# Solution sheet: biaxial strain in the (0001) plane and the density of MgZn5O6 (P3m1)

At which biaxial strain in the (0001) plane does the density of MgZn5O6 (P3m1) reach 5.325 g/cm³, within 0.006 g/cm³? Calculations with rigid-ion Morse in LAMMPS 22 Jul 2025 answer this. Runs are possible only at -2, -1, 0, +1 and +2 %.

At 0 %, the first run gives 5.289 g/cm³. The value so far is too low. We know that stretching a crystal usually lowers its density. So the next setting is -2 %. It gives 5.372 g/cm³. Draw a straight line through the last two results. It meets the target near -0.9 %. So the next run is at -1 %, which gives 5.327 g/cm³. This is within the tolerance. The search ends.